The minimum direct gap of BaSb2O6 (P-31m) as the biaxial strain in the (0001) plane is varied

Using PW91 in SIESTA 5.4.2, we searched for the biaxial strain in the (0001) plane at which BaSb2O6 (P-31m) has a minimum direct gap of 2.47 eV, within 0.03 eV. Only -1.2, 0, +1.2 and +2.4 % are available as settings for the runs.

We started at 0 %. This gives 2.73 eV.

This is too high. To find the direction, we made a second run at +2.4 %, which gives 2.24 eV.

A straight line through the last two runs reaches the target at about +1.3 %. The nearest available setting is +1.2 %, which gives 2.49 eV.

This is within the tolerance, and the search ends.